The question here concerns WC (WC type): for what pressure is its c-axis product of resistivity and mean free path equal to 29.309 ×10⁻¹⁶ Ω m², within 0.060 ×10⁻¹⁶ Ω m²? I address it with PBE, as implemented in Quantum ESPRESSO. Calculations are available only at the following settings: 0, 4, 8 and 12 GPa.

The run at 0 GPa, with which I began, gives 29.690 ×10⁻¹⁶ Ω m².

I began at one end of the range of settings, and the result there was too high. All remaining candidates lie on the opposite side, so the second run uses 8 GPa. It gives 28.811 ×10⁻¹⁶ Ω m².

A straight line through the last two runs reaches the target at about 3.5 GPa. The nearest available setting is 4 GPa, and there I obtain 29.271 ×10⁻¹⁶ Ω m².

That is close enough to 29.309 ×10⁻¹⁶ Ω m², and the search is complete.

For reference, I collect every run from this section in the following table, in the order in which they were carried out.

| pressure (GPa) | c-axis product of resistivity and mean free path (×10⁻¹⁶ Ω m²) |
|---|---|
| 0 | 29.690 |
| 8 | 28.811 |
| 4 | 29.271 |